# Finding a target density among crystals of four elements

This section records a search among 12 crystals of four elements for one with a density of 6.04 g/cm³, within 0.20 g/cm³. Each candidate was calculated in turn with PBEsol in VASP.

For all candidates, the mean atomic mass was known beforehand. It is listed here.

| candidate | mean atomic mass (u) |
|---|---|
| ScAlCdO4 (R3m) | 35.5 |
| Mg8ZnCdO10 (C2/m) | 26.6 |
| SnPb2SeS2 (I4mm) | 112.7 |
| MgBeGe2P4 (I-4) | 37.8 |
| GaB4As2N3 (R3m) | 30.5 |
| Ni2Au7Sn2Sb (P-3m1) | 154.6 |
| Sc2AlGaN4 (R3m) | 30.3 |
| Ca3MgOF6 (Pmn2_1) | 25.0 |
| HfTiMo2O8 (P2/m) | 45.5 |
| ZrHfGe2O8 (P-4m2) | 45.2 |
| Sc2Hf3C4O (R3m) | 68.9 |
| Sr3HfTi2O9 (P-3m1) | 45.4 |

Among crystals of four elements, earlier results show that those with a higher mean atomic mass mostly have a higher density. I used this to guide the choice.

The first candidate is MgBeGe2P4, and its density comes out as 3.21 g/cm³.

Since the result is too low, the next candidate has a higher mean atomic mass. I chose Sc2Hf3C4O (68.9 u), which gives 9.40 g/cm³.

A straight line through the last two results puts the target at a mean atomic mass of about 52.0 u. Of the remaining candidates, HfTiMo2O8 comes nearest, at 45.5 u. It gives 6.67 g/cm³.

That is too high, so I turned next to a crystal with a lower mean atomic mass: ZrHfGe2O8, whose mean atomic mass is 45.2 u. It gives 6.08 g/cm³.

This crystal meets the target of 6.04 g/cm³, and I ended the search here.